### Search over share of Se replaced by Te for a target density in Sn4Se3S5 (R3m)

Calculations with PBE in GPAW serve to locate the share of Se replaced by Te at which Sn4Se3S5 (R3m) reaches a density of 4.989 g/cm³, within 0.010 g/cm³. Only the settings 0, 33.3, 66.7 and 100 % were available for the runs.

At 33.3 %, the first run yields 4.793 g/cm³. The result lies below the target. To find out which way to move, the next run is made at 0 %, which gives 4.693 g/cm³. From a linear estimate through the last two runs, the target lies near 99 %, so the next run is at 100 %, the closest setting available. It gives 4.984 g/cm³. With this value inside the tolerance, the search stops after three runs.